**Finding the biaxial strain in the (001) plane that gives YIr2 (cubic Laves) a chosen maximum zone-centre phonon frequency without LO shift**

At which biaxial strain in the (001) plane does the maximum zone-centre phonon frequency without LO shift of YIr2 (cubic Laves) reach 225.1 cm⁻¹, within 0.5 cm⁻¹? Calculations with PBEsol in the unnamed plane-wave code answer this. The choice is limited to -1.5, -1, -0.5 and 0 %, since runs are possible only there.

A first run at -1 % yields 231.1 cm⁻¹. The result lies above the target, and one run cannot tell which way to move. Trying 0 % gives 225.1 cm⁻¹. The search therefore ends, since the result is within the tolerance.